# Pressure as a means to set the density of WO3 (ReO3 type)

MS-B86bl calculations with VASP 6.6.1 locate the pressure giving WO3 (ReO3 type) a density of 7.134 g/cm³ (tolerance 0.030 g/cm³). Calculations are available only at 0, 5, 10 and 20 GPa.

A first calculation at 0 GPa yields 6.879 g/cm³. The result so far is too low. Given that pressure raises the density, 10 GPa is run next and yields 7.147 g/cm³. This is within tolerance, and the search ends. Interpolation between the runs places exactly 7.134 g/cm³ at about 9.51 GPa.